**Setting the change in volume per atom of YTaO4 (P-4m2) by varying the pressure**

For YTaO4 (P-4m2), we look for the pressure that brings the change in volume per atom to -7.8 %, within 0.3 %. The runs are done with PBE in ABINIT. Runs can only be done at 4, 8, 12 and 16 GPa. Nothing in between is available.

Starting at 4 GPa, the calculation returns -2.3 %.
With the first run at an extreme setting giving too high a value, there was only one way to go, and 8 GPa was run next, giving -4.3 %.
A straight line through the last two runs reaches the target at about 15.0 GPa. The nearest available setting is 16 GPa, which gives -7.7 %.
This lies within the tolerance, and the search ends.

All runs from this section appear below in the order of calculation.

| pressure (GPa) | change in volume (%) |
|---|---|
| 4 | -2.3 |
| 8 | -4.3 |
| 16 | -7.7 |